Question for this entry: which of the 11 crystals that contain iron reaches a Debye temperature of 481.28 K (within 10.00 K)? Each candidate gets its own PET-OMat-S calculation in UPET.

Listing the volume per atom of each candidate, taken from calculations done before:

| candidate | volume per atom (Å³) |
|---|---|
| Fe2NiPt (C2/m) | 12.692 |
| NbFeN2 (P-4m2) | 11.731 |
| FeCoB2 (Pmma) | 7.862 |
| HfFe2 (cubic Laves) | 13.962 |
| Fe2CoNi2Pd3 (Amm2) | 12.921 |
| MnFeCo2 (P4/mmm) | 11.712 |
| LuYFe4 (F-43m) | 15.397 |
| Li2FeO4 (Cmcm) | 10.905 |
| FeNiSi2 (P2_1) | 11.040 |
| ZrInFeAu (P4mm) | 18.653 |
| VFe (CsCl type) | 11.915 |

Previous results for crystals that contain iron link a larger volume per atom with a lower Debye temperature in most cases, and I choose the next candidate with that in mind.

For HfFe2, the first candidate, the result is 329.31 K. To bring the value up I chose FeNiSi2, whose volume per atom of 11.040 Å³ is smaller. Its result is 615.69 K. A straight line through the last two results puts the target at a volume per atom of about 12.411 Å³. Among those left, Fe2NiPt comes nearest (12.692 Å³), and it gives 362.94 K. The linear estimate from the last two results is a volume per atom of about 11.919 Å³. The closest remaining candidate is VFe, at 11.915 Å³, which gives 398.56 K. That is too low, so next is a crystal with a smaller volume per atom: MnFeCo2, at 11.712 Å³. It gives 486.03 K. Good enough: this crystal meets the target, and it took five runs.